### The band gap of crystals that contain arsenic and the choice of a crystal

Which of 13 crystals that contain arsenic reaches a band gap of 0.454 eV, within 0.050 eV? Each candidate is calculated in turn with PBEsol+D3(BJ) in Quantum ESPRESSO. The calculations start from structures relaxed earlier with PBEsol.

For all candidates, the mean atomic mass is known in advance:

```
candidate              mean atomic mass (u)
Li2Mg2AsP (P-4m2)                        28
AlB4As4N (R3m)                           38
Al3InAs3N (Cm)                           54
Ga4AsPN2 (Pm)                            52
Li4Mg4AsP3 (P-43m)                       24
Na3SbAs2Cl2 (Fmm2)                       51
B4Sb3As (I-42m)                          60
Na3SbAs2Br2 (Fmm2)                       63
GaInSbAs (P3m1)                          95
GaAl3As4 (R3m)                           56
Ga7SbAs5P (R3m)                          73
In6As5P (P3m1)                           91
LiMgAs (half-Heusler)                    35
```

In crystals that contain arsenic, as earlier results show, the band gap mostly falls as the mean atomic mass rises, being smaller where the mean atomic mass is higher, and the choice follows this. The calculation for GaInSbAs, taken first, yields 0.000 eV. Since the result is too low, Ga7SbAs5P is taken next, with its lower mean atomic mass of 73 u. It gives 0.000 eV. This result is too low, so a crystal with a lower mean atomic mass is taken next: Al3InAs3N, with a mean atomic mass of 54 u. It gives 0.425 eV. The target of 0.454 eV is met by Al3InAs3N, with 0.425 eV.